At which pressure does the minimum direct gap of ZrSi2GeO8 (P3) reach 4.837 eV, within 0.005 eV? PBEsol calculations in VASP answer this. All crystal structures had been relaxed with r2SCAN before these calculations. Runs can be done only at 0, 2, 4 and 8 GPa.

The run at 0 GPa comes first and returns 4.698 eV. An extreme setting was tried first. Its result falls short of the target, which leaves settings on one side only. Next: 2 GPa, with 4.787 eV. A straight line through the last two results points to roughly 3.1 GPa. We take 4 GPa, the nearest setting available, and get 4.821 eV. The change helped but was not enough. At 8 GPa, further along, the result is 4.834 eV. That meets the target 4.837 eV within the tolerance. Search complete after four runs.